Target: a density of 5.2 g/cm³, within 0.2 g/cm³, among 11 crystals of four elements. Calculations are PET-OMAD-S in UPET 0.3.1, one candidate per run. Candidates with their mean atomic mass, known in advance:

<table>
<tr><th>candidate</th><th>structure</th><th>mean atomic mass (u)</th></tr>
<tr><td>Nb2MoCN2</td><td>P3m1</td><td>53.6</td></tr>
<tr><td>Lu4Ag2AuRu</td><td>R-3m</td><td>151.7</td></tr>
<tr><td>Zr5HfAl2N2</td><td>Amm2</td><td>71.7</td></tr>
<tr><td>Y2GaInAs4</td><td>P4/mmm</td><td>82.8</td></tr>
<tr><td>ZnHgPI</td><td>Pmm2</td><td>106.0</td></tr>
<tr><td>Mg2ZnHgTe4</td><td>Cm</td><td>103.1</td></tr>
<tr><td>Na2Mg3P2S</td><td>P4/mmm</td><td>26.6</td></tr>
<tr><td>YAl3Ga2N6</td><td>P3m1</td><td>32.8</td></tr>
<tr><td>AlIn4SbP4</td><td>I-4</td><td>73.2</td></tr>
<tr><td>Ga2InBi2As</td><td>Cm</td><td>124.5</td></tr>
<tr><td>Ti6TaNb5Al12</td><td>I4mm</td><td>52.4</td></tr>
</table>

Previous results for crystals of four elements link a higher mean atomic mass with a higher density in most cases, and I choose the next candidate with that in mind.

1. Starting with Ga2InBi2As, I get a density of 6.8 g/cm³.
2. That is too high, so next is a crystal with a lower mean atomic mass: Mg2ZnHgTe4, at 103.1 u. It gives 5.3 g/cm³.

That matches 5.2 g/cm³ within tolerance, so I have my crystal.